# Target longitudinal speed of sound: a search through crystals of three elements

Target: a longitudinal speed of sound of 10.80 km/s, within 0.20 km/s. Candidates: 10 crystals of three elements. Each is calculated in turn with PBE+D3(BJ) in VASP. The table lists the known mean atomic mass of each candidate.

<table>
<tr><th>candidate</th><th>structure</th><th>mean atomic mass (u)</th></tr>
<tr><td>Mg2AsI</td><td>R3m</td><td>63</td></tr>
<tr><td>Sr3MgO4</td><td>Pm-3m</td><td>44</td></tr>
<tr><td>MgAgF3</td><td>cubic perovskite</td><td>38</td></tr>
<tr><td>PtTeSe</td><td>P3m1</td><td>134</td></tr>
<tr><td>B2PN</td><td>Cm</td><td>17</td></tr>
<tr><td>ZnSiN2</td><td>P3m1</td><td>30</td></tr>
<tr><td>SrCaH4</td><td>P4/mmm</td><td>22</td></tr>
<tr><td>Mg2PBr</td><td>R3m</td><td>40</td></tr>
<tr><td>Al2BiAs</td><td>P-4m2</td><td>84</td></tr>
<tr><td>YAlO3</td><td>P3m1</td><td>33</td></tr>
</table>

Earlier results for crystals of three elements show a trend. Those with a higher mean atomic mass mostly have a lower longitudinal speed of sound. This guides the choice of candidates.

1. The first calculation is for Al2BiAs. The result is 4.29 km/s.
2. The result falls short. The search moves to a lower mean atomic mass. The candidate is B2PN, at 17 u. The result is 10.86 km/s.

This is the crystal looked for. The search concludes.